Selection among crystals of space group P4_2/mnm that contain oxygen by shear modulus

The search covers 8 crystals of space group P4_2/mnm that contain oxygen. Its aim is a shear modulus of 85.9 GPa, within 2.0 GPa. Each step is one calculation with CHGNet 0.3.0 in the chgnet package.

The following table shows the mean nearest-neighbour distance for each candidate. The values come from earlier calculations.

```
candidate  mean nearest-neighbour distance (Å)
Ga2MoO6                                   1.96
HfO2                                      2.10
Al2MoO6                                   1.92
SnO2                                      2.09
In2MoO6                                   1.99
TiO2                                      1.97
SiO2                                      1.78
GeO2                                      1.90
```

The choice of candidate follows a rule for crystals of space group P4_2/mnm that contain oxygen. In earlier results, a larger mean nearest-neighbour distance mostly came with a lower shear modulus. The first candidate is Ga2MoO6. Its shear modulus comes out as 64.3 GPa. The result falls short. Next comes GeO2, with a smaller mean nearest-neighbour distance of 1.90 Å. The calculation gives 99.2 GPa. The last two results, joined by a straight line, suggest a mean nearest-neighbour distance of about 1.92 Å. Among those left, Al2MoO6 (1.92 Å) is closest, and it gives 87.0 GPa. This is the crystal sought. The search stops after three runs.